**Finding the pressure that gives AlNi2Cu4Pt (R-3m) a chosen lattice parameter c**

This section finds the pressure at which AlNi2Cu4Pt (R-3m) has a lattice parameter c of 20.2140 Å, within 0.0300 Å. The runs use EAM in LAMMPS 22 Jul 2025. Values can be obtained at 0, 3, 6 and 12 GPa, but not in between.

The first run, at 12 GPa, gives 19.6332 Å.

The result so far is too low. Since pressure usually shortens the lattice parameters, the next setting is 3 GPa. It gives 20.0227 Å.

A linear estimate from the last two runs puts the target near -1.4 GPa. The closest available setting is 0 GPa, which gives 20.1960 Å.

That is within the tolerance, so no further run is needed.